Searching crystals that contain fluorine for a given band gap

Here the aim is to find, among 10 crystals that contain fluorine, one with a band gap of 5.05 eV, within 0.20 eV. The calculations use HSE06@PBE in GPAW and cover one candidate at a time. The structures used here come from an earlier relaxation with PBEsol.

For each candidate, the known mean atomic mass is listed below.

```
candidate                 mean atomic mass (u)
RbBe2BO3F2 (R32)                            22
BaSrI2F2 (P2_1/m)                           86
NaBF4 (Cmcm)                                18
HfZnO2F2 (R3m)                              52
KMgF3 (cubic perovskite)                    24
RbBF4 (Cmcm)                                29
NaTlGeF6 (F-43m)                            46
Zr3PbO4F6 (Fm-3m)                           47
NaLi7F8 (Fm-3m)                             14
CsLi3F4 (Pm-3m)                             29
```

Earlier results for crystals that contain fluorine show that those with a higher mean atomic mass mostly have a smaller band gap. This guides the choice.

The first calculation is for NaLi7F8. Its band gap is 10.73 eV.

This is too high. So the next candidate should have a higher mean atomic mass. It is HfZnO2F2, with a mean atomic mass of 52 u. It gives 5.48 eV.

The value is too high. So the search moves to a higher mean atomic mass. The next candidate is BaSrI2F2 (86 u), which gives 5.07 eV.

This crystal fits. Three runs were made in all.